We have 13 crystals with the wurtzite structure and want one with a volume per atom of 32.3 Å³, give or take 0.8 Å³. The volume per atom is obtained from SevenNet-l3i5 calculations in SevenNet 0.13.0, for one candidate after another. As a guide, the following table lists the mean atomic mass of each candidate, which is known beforehand.

```
candidate  mean atomic mass (u)
MgO                        20.2
CuBr                       71.7
SiPb                      117.6
GaN                        41.9
CdO                        64.2
BN                         12.4
CdS                        72.2
AlAs                       51.0
SiGe                       50.4
AlN                        20.5
ZnO                        40.7
BeO                        12.5
SiSn                       73.4
```

In earlier results for crystals with the wurtzite structure, candidates with a higher mean atomic mass have mostly had a larger volume per atom, which points the search in a useful direction.

The first candidate is SiGe, with a volume per atom of 21.9 Å³.

Too low. The next candidate, SiSn, has a higher mean atomic mass (73.4 u) and gives 28.2 Å³.

The result lies below the target. We therefore move to SiPb, with a higher mean atomic mass of 117.6 u, and obtain 32.1 Å³.

This is the crystal we were looking for, and the search ends here.